Goal: find the thickness of a film with (100) faces at which NiPd (C2/m) has a density of states near the Fermi level of 1.618 states/eV per atom within 0.004 states/eV per atom, using PBEsol calculations in VASP. At settings other than 4.3, 8.5, 12.8 and 17.1 Å, no runs can be done.

First run: 8.5 Å, giving 1.629 states/eV per atom. One point cannot show which way lowers the value, so a second run is made at 17.1 Å: 1.590 states/eV per atom. Results at 8.5 Å and 17.1 Å lie on either side of the target. At 12.8 Å, between them, the value is 1.620 states/eV per atom. The target of 1.618 states/eV per atom is met within the tolerance, and the search is complete after three runs.